## Identification of a crystal with a given minimum direct gap among crystals of four elements

Calculations with PW91 in GPAW are made, one candidate after another, to find which of 12 crystals of four elements reaches a minimum direct gap of 1.970 eV within 0.100 eV. The table below gives, for each candidate, the volume per atom obtained in earlier calculations.

```
candidate   structure  volume per atom (Å³)
NaLiCu2Se2       P4mm                  18.3
ZnHgSiTe4         I-4                  33.2
Li2ZrWO6           R3                  11.0
Zn4TeSeS2        P3m1                  23.1
YScAlN3          P3m1                  11.5
Sr2CaMoO6       Fm-3m                  14.3
AlGaInAs3        Imm2                  25.4
AlInCu2O4       P-3m1                  12.2
Sr2MoPbO6       Fm-3m                  16.0
AlGaSbP          Pmm2                  25.2
HfTiPb2O6        Amm2                  14.0
ZnHgSiSe4         I-4                  26.9
```

Earlier results for crystals of four elements show that those with a larger volume per atom mostly have a smaller minimum direct gap. This guides the choice of candidates.

The search begins with Sr2MoPbO6. Its minimum direct gap is calculated to be 0.568 eV. This is too low, so a crystal with a smaller volume per atom is taken next: Li2ZrWO6, whose volume per atom is 11.0 Å³. It gives 3.253 eV. A straight line through the last two results places the target at a volume per atom of about 13.4 Å³. Of the remaining candidates, HfTiPb2O6 comes nearest (14.0 Å³), and it gives 2.805 eV. This is too high, so a crystal with a larger volume per atom is taken next: Sr2CaMoO6, whose volume per atom is 14.3 Å³. It gives 2.104 eV. The search ends without a match. From the results so far and the rule that guided the search, the wanted crystal should have a volume per atom between 14.3 Å³ and 16.0 Å³. None of the untried candidates falls in that range. The closest result was that of Sr2CaMoO6, at 2.104 eV.